### Which of the crystals of four elements has the effective hole mass I want?

The aim is a crystal with an effective hole mass of 1.8 mₑ, within 0.1 mₑ, chosen from 11 crystals of four elements. Candidates are calculated one by one with revTPSS in VASP. Here is the band gap of each candidate, as found in earlier calculations.

| candidate | structure | band gap (eV) |
|---|---|---|
| Y3AlInN5 | R3m | 1.0 |
| GePbTeS | R3m | 0.5 |
| MgZn2Hg2S5 | Imm2 | 1.1 |
| Ti2Pt2SiGe | P-4m2 | 0.9 |
| Sr2ScNbO6 | I4/m | 3.0 |
| Nb2Fe2SbAs | P-4m2 | 0.5 |
| Al4SbAsP2 | Pm | 0.6 |
| Al3Ga3WO12 | R3 | 3.0 |
| Zn2CdHg2S5 | Imm2 | 0.7 |
| TiSi2SnO8 | Pmmm | 1.4 |
| SrCaTeS | R3m | 1.6 |

Earlier results for crystals of four elements show that those with a larger band gap mostly have a larger effective hole mass. I use this to guide my choice. My first choice is Ti2Pt2SiGe, with a result of 0.7 mₑ. That is too low, so I turn to a crystal with a larger band gap: TiSi2SnO8, at 1.4 eV. It gives 1.8 mₑ. The result for TiSi2SnO8 is 1.8 mₑ, which meets the target of 1.8 mₑ after two runs.